## Finding the biaxial strain in the (0001) plane that gives MgZnO2 (P3m1) a wanted volume per atom

For MgZnO2 (P3m1), we search for the biaxial strain in the (0001) plane that yields a volume per atom of 11.590 Å³, allowing a deviation of 0.010 Å³. Each trial is a calculation with PET-OMAD-S in UPET. Runs can be made at -2.25, -1.5, -0.75 and 0 %, but not at values in between or beyond these.

At 0 %, the initial run gives a value of 11.859 Å³. The result up to this point is too high. It is known that stretching a crystal usually gives it more volume, so the setting has to be shifted accordingly, and with -1.5 % the calculation gives 11.681 Å³. Drawing a straight line through the two latest results, we expect the target near -2.27 %. We therefore run at -2.25 %, the closest setting available, and obtain 11.596 Å³. That is within the tolerance around the target of 11.590 Å³, which brings the search to an end.